## Screening crystals that contain silicon for a target formation energy

Among 14 crystals that contain silicon, I look for one whose formation energy is −1.8594 eV/atom within 0.0700 eV/atom. Each candidate gets its own PBEsol calculation in VASP 6.6.1.

I list below the known mean nearest-neighbour distance of the candidates, as obtained in earlier calculations.

```json
[
  {"candidate": "Ti2WMoSi4 (Pmm2)", "mean nearest-neighbour distance (Å)": 2.599},
  {"candidate": "MgSiP2 (Pna2_1)", "mean nearest-neighbour distance (Å)": 2.311},
  {"candidate": "HfSiO4 (I4_1/amd)", "mean nearest-neighbour distance (Å)": 1.710},
  {"candidate": "Hg4SiS6 (Cc)", "mean nearest-neighbour distance (Å)": 2.340},
  {"candidate": "NbRuSi (half-Heusler)", "mean nearest-neighbour distance (Å)": 2.535},
  {"candidate": "CoNi7Si4Ge4 (Pm)", "mean nearest-neighbour distance (Å)": 2.289},
  {"candidate": "TiNi2RuSi8 (P2/m)", "mean nearest-neighbour distance (Å)": 2.339},
  {"candidate": "V10SiPbB4 (I422)", "mean nearest-neighbour distance (Å)": 2.181},
  {"candidate": "Na2HgSiO4 (C222_1)", "mean nearest-neighbour distance (Å)": 1.875},
  {"candidate": "Li4InAgSi2 (R-3m)", "mean nearest-neighbour distance (Å)": 2.631},
  {"candidate": "Si2Ge3Sn (Cc)", "mean nearest-neighbour distance (Å)": 2.438},
  {"candidate": "V2CoRuSi2 (R-3m)", "mean nearest-neighbour distance (Å)": 2.383},
  {"candidate": "TiWMoSi6 (Fmm2)", "mean nearest-neighbour distance (Å)": 2.610},
  {"candidate": "ZrTaW2Si4 (Pm)", "mean nearest-neighbour distance (Å)": 2.531}
]
```

I choose the next candidate using a trend seen earlier for crystals that contain silicon: where the mean nearest-neighbour distance is larger, the formation energy is mostly higher as well.

I start with MgSiP2, which gives −0.4127 eV/atom. That is too high, so I take a crystal with a smaller mean nearest-neighbour distance next: HfSiO4, whose mean nearest-neighbour distance is 1.710 Å. It gives −3.3208 eV/atom. That is too low, so I take a crystal with a larger mean nearest-neighbour distance next: V10SiPbB4, whose mean nearest-neighbour distance is 2.181 Å. It gives −0.4820 eV/atom. The straight line through the last two results crosses the target at a mean nearest-neighbour distance near 1.952 Å. The nearest candidate still open is Na2HgSiO4, with 1.875 Å, and its result is −1.8578 eV/atom. This crystal meets the target, and I end the search.